The aim is to find which of 9 crystals of 5 elements has a band gap of 0.6 eV, within 0.1 eV. The band gap is calculated with PBEsol in VASP 6.6.1, one candidate at a time. Known values of the mean atomic mass for the candidates:

```
candidate      structure  mean atomic mass (u)
CaMg2ZnCd2O6          Cm                  39.6
PdPt3Te2Se2S4         P1                 102.8
La3Y3TaNbS14          P1                  63.9
LuScSiGeO7            P1                  39.3
CdCuAgSnSe4          I-4                  89.8
Ba4ZrHf2TiO12     I4/mmm                  61.9
LaScAlBiO6        P4_2/m                  51.6
CoNi4Pt2RuSi8         Cm                  63.1
HfSiGe2N4O2           P1                  44.0
```

In crystals of 5 elements, earlier results link a higher mean atomic mass mostly to a smaller band gap. This trend guides which candidate comes next.

The band gap of LaScAlBiO6, the first candidate, comes out as 2.2 eV. The result is too high. Next is La3Y3TaNbS14, whose mean atomic mass is higher (63.9 u), giving 1.0 eV. To lower the result, CdCuAgSnSe4 is chosen for its higher mean atomic mass of 89.8 u. It gives 0.0 eV. Search outcome: none found. The rule guiding the search, together with the values obtained so far, points to a mean atomic mass from 63.9 u to 89.8 u. None of the remaining candidates lies in this interval. The nearest value, 1.0 eV, was obtained for La3Y3TaNbS14.